Which of these 10 crystals of space group I4/mmm that contain oxygen has a volume per atom of 16.713 Å³, to within 0.200 Å³? We find out by calculating candidates one after another with LAK in VASP 6.6.1. The mean atomic mass of each candidate is already known and is listed below.

| candidate | mean atomic mass (u) |
|---|---|
| La2MgO4 | 52 |
| Sr2HfO4 | 60 |
| Ba3Y2O5F2 | 59 |
| Ba3Sc2O5F2 | 52 |
| Bi2SO2 | 96 |
| Bi2TeO2 | 116 |
| Sr2MoO4 | 48 |
| Bi2SeO2 | 106 |
| Sc2TeO2 | 50 |
| Ba2NbO4 | 62 |

Among crystals of space group I4/mmm that contain oxygen, those with a higher mean atomic mass mostly have a larger volume per atom as well, judging by earlier results. That shapes which candidate we try. Our first run is on Bi2TeO2, which gives 21.466 Å³. The result is above target, so a lower mean atomic mass is called for. Sr2HfO4 has 60 u and comes out at 15.424 Å³. Too low. Next is Bi2SO2, whose mean atomic mass is higher at 96 u, and it gives 18.555 Å³. Above target, so on to Ba2NbO4, where the mean atomic mass is lower (62 u). It gives 16.614 Å³. That matches the target of 16.713 Å³, and the search ends with this crystal.